Setting the share of Pb replaced by Sn to match a wanted lattice parameter a for PbS (rock salt)

The question here is at which share of Pb replaced by Sn the lattice parameter a of PbS (rock salt) reaches 5.9571 Å, within 0.0080 Å. We answer it with PBE calculations in VASP 6.6.1. The set of settings that can be run is fixed to 0, 25, 50, 75 and 100 %.

Our first setting is 100 %, which gives 5.8429 Å.
With the first run at the end of the range already too low, every remaining candidate lies on one side. The workflow picks 75 % and obtains 5.8902 Å.
Going by a straight line through the two latest results, the target should be at roughly 40 %. So we take 50 %, the nearest available, and obtain 5.9340 Å.
We are getting closer but are not there yet, so we continue to 25 % and obtain 5.9745 Å.
The closest result is 5.9745 Å, from 25 %, but it is still outside the tolerance. The target 5.9571 Å lies between the results for the neighbouring settings 25 % and 50 %, and a linear estimate places it at about 36 %.

Every run so far appears in the table below, in the order in which it was made.

\begin{tabular}{lr}
\hline
share replaced (\%) & a (Å) \\
\hline
100 & 5.8429 \\
75 & 5.8902 \\
50 & 5.9340 \\
25 & 5.9745 \\
\hline
\end{tabular}